## Locating a target maximum zone-centre phonon frequency without LO shift among crystals that contain manganese

We want to find, among 10 crystals that contain manganese, one whose maximum zone-centre phonon frequency without LO shift is 240.4 cm⁻¹ to within 2.0 cm⁻¹. Each candidate is calculated in turn with MACE-MPA-0 in MACE. The following table gives the volume per atom of the candidates, as found in earlier calculations.

| candidate | volume per atom (Å³) |
|---|---|
| MnNi5Pt2 (Cmmm) | 12.555 |
| MnNi9PtRu (P4mm) | 11.831 |
| Mn2In8CuAg (P422) | 21.499 |
| MnFePd5Pt (Pmmm) | 15.071 |
| MnFeMo2 (P4/mmm) | 13.379 |
| MnCoNi2 (R3m) | 11.681 |
| MnFeCoPd (P4mm) | 13.194 |
| Mn2Ni3Pt3 (Pmmm) | 13.462 |
| Mn2Co3 (Immm) | 11.084 |
| MnGaAgPt (F-43m) | 15.652 |

In earlier results for crystals that contain manganese, the volume per atom and the maximum zone-centre phonon frequency without LO shift mostly move in opposite directions, those with a larger volume per atom having a lower maximum zone-centre phonon frequency without LO shift. We follow this trend in choosing. We begin with Mn2In8CuAg, which gives 179.9 cm⁻¹. Being below the target, this points to a smaller volume per atom, so we try MnFePd5Pt at 15.071 Å³. It yields 206.4 cm⁻¹. This is too low, so we turn to a crystal with a smaller volume per atom: MnCoNi2, with 11.681 Å³. It gives 239.9 cm⁻¹. This is the crystal that was sought, so the search ends here.